Crystals of space group P2_1/c: matching a target formation energy

The task is to find which of 13 crystals of space group P2_1/c has a formation energy of −0.4917 eV/atom, within 0.0500 eV/atom. The formation energy is calculated for one candidate at a time, with rev-vdW-DF2 in VASP.

The mean atomic mass of every candidate is already known. It is listed below.

```
candidate  mean atomic mass (u)
Pb3O4                      97.9
Sb2O3                      58.3
Sn2SeS                     87.1
MoO3                       36.0
PdPtTe4                   135.3
AuCl3                      75.8
Ge5O6                      41.7
AuI3                      144.4
PdPtSe4                   102.9
PdSeS                      72.5
PdPtS4                     71.6
GeSnS2                     63.9
As2S3                      49.2
```

Earlier results cover crystals of space group P2_1/c. In them, a higher formation energy usually accompanies a higher mean atomic mass. That trend guides which candidate comes next. PdPtTe4 is calculated first. Its formation energy is −0.2794 eV/atom. This lies above the target. The search moves to a lower mean atomic mass. The candidate is PdPtSe4 (102.9 u), and it gives −0.2396 eV/atom. For PdPtSe4, the value went the wrong way. The rule of thumb failed here. The mean atomic mass alone does not decide. The search continues. Since the value is too high, the next candidate should have a lower mean atomic mass. For Sn2SeS (87.1 u), the result is −0.5309 eV/atom. This crystal is the one sought. The search ends.